The thickness of a film with (10-10) faces at which Al3Cu2 (P-3m1) reaches a target surface energy

To find the thickness of a film with (10-10) faces for which the surface energy of Al3Cu2 (P-3m1) is 1.379 J/m² (within 0.004 J/m²), I ran a series of PBE calculations in GPAW. Only 3.6, 7.2, 10.8 and 14.4 Å can be used as settings.

Starting at 3.6 Å, I obtain 1.437 J/m².

First run: an extreme setting, and the value is too high. There is nothing further out in that direction, so the search moves the other way. 10.8 Å gives 1.357 J/m².

Because the results at 3.6 Å and 10.8 Å lie on either side of the target, I tried 7.2 Å next. This gives 1.379 J/m².

This is within the tolerance of the target, so I stopped the search here.